The share of Al replaced by Ga at which the density of Al4PN3 (Pm) reaches 3.056 g/cm³ within 0.100 g/cm³ is sought. It is determined by r2SCAN calculations with VASP 6.6.1. Only 0, 25, 50, 75 and 100 % are supported as settings for new runs.

A first run is made at 25 %, giving 3.661 g/cm³. Too high. A second run at 75 % is needed to establish the direction and gives 4.852 g/cm³. The direction was wrong. A run on the other side, at 0 %, gives 3.017 g/cm³. Since the target is reached within the tolerance, the search is complete.